**Al2SbAs (R3m): biaxial strain in the (0001) plane required for a given minimum direct gap**

Task: find the biaxial strain in the (0001) plane that brings the minimum direct gap of Al2SbAs (R3m) to 1.076 eV (tolerance 0.006 eV). Method: HSE06@PBE, program: GPAW. The crystal structures had been relaxed with PBE beforehand. The calculations are restricted to the settings -2.4, -1.6, -0.8 and 0 %.

The first run, at −1.6 %, gives 1.046 eV. The value is too low, and the direction is not yet known. A second run at 0 % gives 0.958 eV. The linear estimate from the last two runs is about −2.15 %. The next run is at the nearest setting, −2.4 %, and gives 1.076 eV. The tolerance is met, so no further run is needed.